In this section I try to find which of 12 crystals of space group I-42m has an effective electron mass of 0.228 mₑ to within 0.020 mₑ, calculating the effective electron mass of one candidate after another with HSE06 in VASP 6.6.1.

The band gap of each candidate is already known from earlier calculations and is listed in the table below.

| candidate | band gap (eV) |
|---|---|
| Mg2ScCuS4 | 3.232 |
| AlGaTl2Se4 | 1.100 |
| Zn2GaAgSe4 | 1.804 |
| CdAg2I4 | 2.950 |
| Li3BiO4 | 3.122 |
| Mg2InCuS4 | 2.494 |
| GaCd2AuS4 | 1.445 |
| AlCd2AgTe4 | 1.760 |
| CdAu2SnS4 | 0.310 |
| Zn2AlAgS4 | 3.058 |
| CdCu2SnS4 | 1.234 |
| CdCu2SiTe4 | 1.313 |

Earlier results for crystals of space group I-42m show that those with a larger band gap mostly also have a larger effective electron mass, and this trend was used to guide the choice of candidates. The search begins with CdCu2SiTe4, for which the calculation gives 0.118 mₑ. Since the result is too low, I chose a crystal with a larger band gap next, namely Zn2GaAgSe4 (1.804 eV), and it gives 0.124 mₑ. This is too low, so the next candidate should have a larger band gap: Mg2InCuS4, with a band gap of 2.494 eV, which gives 0.234 mₑ. Finally, Mg2InCuS4 gives 0.234 mₑ, meeting the target of 0.228 mₑ after three runs.